Pressure as a means to set the band gap of Sr2HfTiO6 (P4/mmm)

This section finds the pressure at which Sr2HfTiO6 (P4/mmm) has a band gap of 2.567 eV, within 0.010 eV. The runs use PBEsol in VASP. The structures used here come from an earlier relaxation with PBE. The calculations cover only the settings 0, 5, 10, 15 and 20 GPa.

The first run, at 5 GPa, gives 2.411 eV. The result is too low, but one run cannot show which way to move. A second run at 0 GPa gives 2.343 eV. By a linear estimate from the last two runs, the target lies at about 16.5 GPa. The next run is at 15 GPa, the closest setting. It gives 2.519 eV. A straight line through the last two points crosses the target at about 19.1 GPa. The run at 20 GPa, the nearest setting, gives 2.564 eV. With this, the target is reached. Four runs were needed in total.

The following table gives every run in this section, in the order in which it was carried out.

```
pressure (GPa),band gap (eV)
5,2.411
0,2.343
15,2.519
20,2.564
```